The density of AuSi4 (Ccce) should come to 6.42 g/cm³ (tolerance 0.02 g/cm³). The pressure is varied, and each setting is calculated with PBEsol in the unnamed plane-wave code. The available settings are 0, 2.5, 5 and 10 GPa, and no others can be run.

Run 1, at 5 GPa, yields 6.69 g/cm³. Current value too high. As pressure raises the density, 2.5 GPa is the setting to try now. It gives 6.57 g/cm³. The last two runs, joined by a straight line, put the target near −0.6 GPa. Next is 0 GPa, the nearest available, with 6.43 g/cm³. This meets the target of 6.42 g/cm³. Search ends.